The aim is to find, among 10 crystals that contain copper, a crystal whose shear modulus is 14.88 GPa within 1.00 GPa. Each candidate is calculated in turn with SevenNet-l3i5 in SevenNet 0.13.0. Previous calculations give the volume per atom of all candidates. They are shown in the following table.

```
candidate,volume per atom (Å³)
TiCdCu2Se4 (I-42m),24.23
TaAl2Cu (P4/mmm),14.85
BaSrCuO3 (Imm2),16.32
HfCu2HgS4 (I-42m),21.75
ZnCdCuO3 (P3m1),13.64
CoCu5Sn6 (R-3),18.81
In2Cu9Au (P3m1),14.43
ZnCu2GeTeSe3 (P1),23.83
CuRu3 (P4/mmm),13.56
CoCu3Sn4 (P-3m1),18.58
```

We rely on a trend found in earlier results for crystals that contain copper. A larger volume per atom there mostly comes with a lower shear modulus. This trend informs which candidate to try.

Candidate 1 is CoCu3Sn4. Its shear modulus is 16.93 GPa. Since the value is too high, CoCu5Sn6 is taken next for its larger volume per atom of 18.81 Å³. The result is 18.63 GPa. Contrary to the expected trend, CoCu5Sn6 lies further from the target. The volume per atom alone does not decide the outcome. Since the value is too high, HfCu2HgS4 is taken next for its larger volume per atom of 21.75 Å³. The result is 14.49 GPa. This crystal meets the target within the tolerance. The search is complete.